The aim is to identify, among 9 crystals of space group Ima2, a crystal whose band gap is 5.29 eV to within 0.20 eV. Candidates are calculated one after another with PBE+D3(BJ) using VASP. Earlier calculations give the following values of volume per atom for the candidates.

```
candidate,volume per atom (Å³)
SiPCl,24.8
SiAsCl,26.7
BeBrF,21.5
SiPI,28.9
BeIBr,30.4
SiPBr,26.2
GeSeS,26.9
BeBrCl,24.4
SiSeS,25.5
```

Among crystals of space group Ima2, a larger volume per atom has mostly gone with a smaller band gap in earlier results, and the search uses this as a guide. The first calculation, for BeIBr, yields 4.46 eV. Since the result is below target, SiPI is chosen for its smaller volume per atom of 28.9 Å³. It gives 0.20 eV. Against the guiding tendency, the value for SiPI is further from the target. The search continues, taking this into account, since the volume per atom is not decisive on its own. Since the result is below target, BeBrF is chosen for its smaller volume per atom of 21.5 Å³. It gives 5.24 eV. With this result the target of 5.29 eV is met within the tolerance, and this crystal is therefore the answer.